The target was an effective hole mass of 1.272 mₑ, with a tolerance of 0.060 mₑ, and the candidates were 13 crystals of space group P4/mmm. Each run used PBEsol in VASP and covered a single candidate.

Before the search, we gathered the minimum direct gap of each candidate from earlier calculations:

```
candidate	minimum direct gap (eV)
CsPbBrCl2	1.53
YScAl2N4	0.37
La2ScAlSe6	0.66
CsKSn2Cl6	0.54
CaHfAl2O6	2.86
ZrTi2Pb3O9	1.59
RbKH2	3.23
Ca2SeS	2.00
Hf2SnPb3O9	2.46
Cs2CaV4O12	2.45
Mg2TiSnO6	2.15
Cs2CdPbCl6	2.32
Cs2YAgCl6	2.41
```

Earlier data on crystals of space group P4/mmm showed a larger minimum direct gap mostly paired with a larger effective hole mass. The next candidate was chosen with this in mind.

A first run was made for YScAl2N4, giving 0.266 mₑ.

Since the value was below the target, the search moved to a larger minimum direct gap with ZrTi2Pb3O9, at 1.59 eV, which gave 0.419 mₑ.

The last value fell short of the target, so Hf2SnPb3O9, with its larger minimum direct gap of 2.46 eV, was calculated next, giving 1.706 mₑ.

From the last two results, a linear estimate gave a minimum direct gap of about 2.17 eV. Of those not yet calculated, Mg2TiSnO6 was nearest at 2.15 eV. It gave 1.307 mₑ.

The value was close enough to 1.272 mₑ, and the search stopped with this crystal.